Problem: which of 8 crystals that contain germanium has a Debye temperature of 423 K, within 10 K? The Debye temperature is calculated with MACE-MPA-0 in MACE 0.3.16, one candidate at a time.

For each candidate, the mean nearest-neighbour distance is already available from previous calculations:

| candidate | structure | mean nearest-neighbour distance (Å) |
|---|---|---|
| SiGe2SnO8 | P-1 | 1.86 |
| NiPdGe2 | P2_1/m | 2.42 |
| Sc4Ga2Ge3O15 | Cc | 1.87 |
| Pd6SiGe2 | P-6 | 2.50 |
| Al7Si7Ge2 | P3m1 | 2.44 |
| LaGaGe | P-6m2 | 2.76 |
| ZrHfCo4Si2Ge2 | Amm2 | 2.37 |
| In2CdGeBi4 | I-42m | 2.85 |

The choice is guided by earlier results for crystals that contain germanium: in these, a larger mean nearest-neighbour distance mostly comes with a lower Debye temperature. Pd6SiGe2 is calculated first and gives 279 K. The value is below the target. The next candidate, ZrHfCo4Si2Ge2, has a smaller mean nearest-neighbour distance of 2.37 Å and yields 427 K. The result is within the tolerance, so this is the crystal that was looked for.